Among 16 crystals that contain gallium, we want one whose minimum direct gap is 2.0 eV, within 0.1 eV. The minimum direct gap comes from HSE06 calculations in VASP 6.6.1, one crystal at a time. Before these calculations, the structures were relaxed with a different method, r2SCAN. We already know the mean atomic mass of all candidates. The table gives it.

```
candidate           mean atomic mass (u)
AlGaW2S8 (Cm)                       60.1
AlGa4P5 (R3m)                       46.1
GaAuS2 (I-42d)                      82.7
GaCuSiO4 (C2/m)                     32.2
Al2Ga2SbAs3 (Amm2)                  67.5
AgGaS2 (R3m)                        60.4
Ga4InSb5 (R3m)                     100.3
Ga2In6Te7S (Amm2)                  109.6
YAl2Ga3N6 (P-4m2)                   36.3
YGa5N6 (P-3m1)                      43.5
AlGa6Sb7 (Imm2)                     92.7
AlGa5Sb4As2 (Cm)                    84.4
ScGaCu2S4 (I-42m)                   46.3
GaInCu2O4 (Imm2)                    47.0
Y2AlGa3N6 (Cm)                      41.5
GaIn4Sb3As2 (Cm)                   104.4
```

For crystals that contain gallium, earlier results show that a higher mean atomic mass mostly goes with a smaller minimum direct gap. We use this to pick the next candidate.

For AlGa5Sb4As2, the first candidate, the minimum direct gap is 0.8 eV. The value is below the target. So the next crystal should have a lower mean atomic mass. GaInCu2O4 has 47.0 u, and it gives 2.1 eV. The search ends here, after two runs. This is the crystal we looked for.